Among 11 crystals that contain platinum, a crystal with a density of 7.074 g/cm³ is sought, with a tolerance of 0.300 g/cm³. Each candidate is calculated in turn, using PBE in Quantum ESPRESSO.

For all candidates, the mean atomic mass is known in advance. It is listed in the following table.

| candidate | structure | mean atomic mass (u) |
|---|---|---|
| PtSn4 | Ccce | 134.0 |
| Rb2PtC2 | P-3m1 | 78.0 |
| Al2CoPt2 | Imm2 | 100.6 |
| CuPt | Cmmm | 129.3 |
| CoPtSi4 | P4/mmm | 61.1 |
| PtRu2 | Immm | 132.4 |
| Co2NiPt | P4/mmm | 92.9 |
| PtO2 | Pnnm | 75.7 |
| LaPt2B | P6_222 | 135.0 |
| MnNi3Pt3Ru | P4mm | 114.7 |
| FeNiPt2 | Pmmm | 126.2 |

Earlier results for crystals that contain platinum point to a relation between mean atomic mass and density. A higher mean atomic mass mostly comes with a higher density. The search is guided by this relation.

The first calculation is for PtO2. It yields a density of 11.368 g/cm³. Since the result lies above the target, a crystal with a lower mean atomic mass is taken next: CoPtSi4, at 61.1 u, which gives 7.019 g/cm³. With this result, the target of 7.074 g/cm³ is met within the tolerance. The crystal sought has thus been found.